Finding the biaxial strain in the (111) plane at which Rb3NaMg4F12 (Im-3m) attains a chosen mean nearest-neighbour distance

This section concerns the biaxial strain in the (111) plane needed for the mean nearest-neighbour distance of Rb3NaMg4F12 (Im-3m) to reach 2.2195 Å, within a tolerance of 0.0010 Å. I ran PBE calculations in GPAW 26.7.0 at successive settings. Calculations can be carried out only at the following settings: 0, +0.75, +1.5 and +2.25 %.

I began at 0 % and obtained 2.2115 Å. The value obtained so far was too low. Since stretching a crystal usually moves its atoms apart, I chose +1.5 % as the next setting, which gave 2.2214 Å.

With the target enclosed by the runs at 0 % and +1.5 %, the next calculation used +0.75 % and yielded 2.2161 Å. Neither +0.75 % nor +1.5 % brought the result within the tolerance, although these adjacent settings bracket the target of 2.2195 Å. The best of the two is +1.5 %, at 2.2214 Å. By linear interpolation, the target would be met at approximately +1.23 %.